**Finding the strain along [001] under uniaxial stress that gives NiPdSi2 (Pmn2_1) a set uniaxial stress**

Find, with PBEsol in the unnamed plane-wave code, the strain along [001] under uniaxial stress that gives NiPdSi2 (Pmn2_1) a uniaxial stress of 1.324 GPa within 0.100 GPa. The search is restricted to the settings -1, -0.5, +0.5 and +1 %.

At -0.5 %: -0.613 GPa.

The value is too low. Since more stretching needs more tensile stress, the next setting is +1 %, which gives 1.269 GPa.

This is within the tolerance of the target, so the search ends.